Which biaxial strain in the (0001) plane gives Pb3TeSeS (P3m1) a mean nearest-neighbour distance of 2.9752 Å, within 0.0010 Å? Calculations with LDA in GPAW will tell us. Before guessing, remember that the setting can only be -3, -2, -1 and 0 %, because those are the runs we are able to do.

Our first run is at 0 %, and it returns 2.9947 Å. Here is the reasoning. The value is too high, and stretching a crystal usually moves its atoms apart. Following that, we pick -2 % and get 2.9855 Å.

Since the step was in the right direction but too small, -3 % is next, and it gives 2.9748 Å. Here the result is inside the tolerance, and the search is done after three runs. If we interpolate between the runs, we'd hit exactly 2.9752 Å at roughly -2.96 %.